The task was to find the share of O replaced by N that brought the lattice parameter c of ZnO (wurtzite) to 5.217 Å, within 0.006 Å. Calculations were done with PBEsol+D3 in SIESTA 5.4.2. Runs were possible only at 0, 5.56, 12.5 and 25 %.

We started at 25 %, which gave 5.285 Å. Because the first run, at an extreme setting, already gave a value that was too high, the search could only move in one direction. 12.5 % came next and gave 5.220 Å. That result lay close enough to the target of 5.217 Å, so no further runs were made.